Which of 15 crystals that contain potassium has a band gap of 4.537 eV, within 0.200 eV? The band gap is calculated with LDA in VASP, one candidate at a time. These calculations start from structures that had already been relaxed with r2SCAN. The following table gives the known mean atomic mass of each candidate.

| candidate | structure | mean atomic mass (u) |
|---|---|---|
| KMgF3 | cubic perovskite | 24.08 |
| KInP2S7 | C2 | 40.03 |
| KNi2Se2 | I4/mmm | 62.89 |
| K2TaNbO6 | Fm-3m | 44.80 |
| K3NaTe2O6 | P-3 | 40.96 |
| KLaHf2O6 | Amm2 | 63.10 |
| KNaTeO3 | P3 | 39.61 |
| KCSN | Pbcm | 24.29 |
| KLiSn4I10 | I422 | 111.87 |
| K2TaBiO6 | Fm-3m | 56.41 |
| K3Mg2CdF9 | P-3m1 | 29.95 |
| K4ZnAsP | R3m | 46.81 |
| K3SiF7 | P4/mbm | 25.31 |
| K2TeO3 | P-3 | 42.30 |
| KCdF3 | cubic perovskite | 41.70 |

Since earlier results for crystals that contain potassium show the band gap mostly falling as the mean atomic mass rises, we choose candidates with this in mind.

Our first choice is KInP2S7, which gives 1.973 eV.

We are below the target, so we move to KMgF3, with a lower mean atomic mass of 24.08 u. Its result is 7.056 eV.

From a straight line through the last two results we estimate a mean atomic mass of 31.98 u. The nearest candidate left is K3Mg2CdF9, with 29.95 u, giving 5.211 eV.

We are above the target, so we move to KNaTeO3, with a higher mean atomic mass of 39.61 u. Its result is 3.429 eV.

At this point the search stops without a match. From the results so far and the rule that guided the search, the crystal we want should have a mean atomic mass between 29.95 u and 39.61 u, yet none of the untried candidates falls in that range. The closest result came from K3Mg2CdF9, with 5.211 eV.